Target lattice parameter b of TaNbWS6 (Cm): scan over share of S replaced by Se

The task was to find the share of S replaced by Se at which the lattice parameter b of TaNbWS6 (Cm) reached 3.254 Å, within 0.006 Å. This was answered with calculations using PBE+D3(BJ) in the unnamed plane-wave code. Calculations were possible only at 0, 33.3, 66.7, 83.3 and 100 %, so the search was restricted to these settings.

The first run, at 66.7 %, gave 3.334 Å. The value was above the target. Since a single run gave no direction, we tried 83.3 % next, which gave 3.355 Å. A straight line through the last two runs reached the target at about 3 %. The nearest available setting was 0 %, which gave 3.251 Å. The search ended at 0 %, where the result of 3.251 Å met the target. It had taken three runs.

Each run described above appears in the table that follows, in the order in which it was carried out.

| share replaced (%) | b (Å) |
|---|---|
| 66.7 | 3.334 |
| 83.3 | 3.355 |
| 0 | 3.251 |